Calculations with PET-MAD-S 1.6+D3(BJ) in UPET, carried out for one candidate at a time, are used to find which of 12 crystals that contain selenium has a formation energy of -0.74 eV/atom within 0.03 eV/atom.

The table below lists the volume per atom of each candidate, taken from earlier calculations.

```
candidate          volume per atom (Å³)
Cd6Te4SeS (C222)                 31.761
Al2SeS (P-6m2)                   23.406
InSe (P-6m2)                     29.253
MoSeS (P-6m2)                    19.141
Sb2TeSeS (P2/m)                  27.860
CdSe (P3_221)                    24.744
W2SeS3 (P2_1/m)                  18.717
Bi2TeSeS (C2/m)                  29.631
BiSb3Te3Se3 (R3m)                30.341
AlIn7Se8 (Cm)                    28.768
ZnIn4CdSe8 (C2)                  27.654
Sn2Se3S (Pc)                     25.302
```

The choice of candidates rests on a trend seen in earlier results for crystals that contain selenium, where a larger volume per atom mostly comes with a higher formation energy.

InSe is taken first and gives -0.67 eV/atom. As the result exceeds the target, the next candidate has a smaller volume per atom. This is Sb2TeSeS, at 27.860 Å³, which gives -0.20 eV/atom. Contrary to the guide, the result for Sb2TeSeS lies further from the target. The volume per atom alone does not decide the outcome, so the search proceeds. Since the result is too high, W2SeS3 is chosen next for its smaller volume per atom (18.717 Å³). Its calculation yields -0.91 eV/atom. As the result falls short of the target, the next candidate has a larger volume per atom. This is Al2SeS, at 23.406 Å³, which gives -0.93 eV/atom. For Al2SeS, the value departs from the target rather than approaching it. The volume per atom thus accounts for only part of the variation, and further candidates are needed. A result below the target calls for a crystal with a larger volume per atom. The next candidate, ZnIn4CdSe8 (27.654 Å³), gives -0.73 eV/atom. With its result inside the tolerance, this crystal is the one sought, and no further candidates are examined.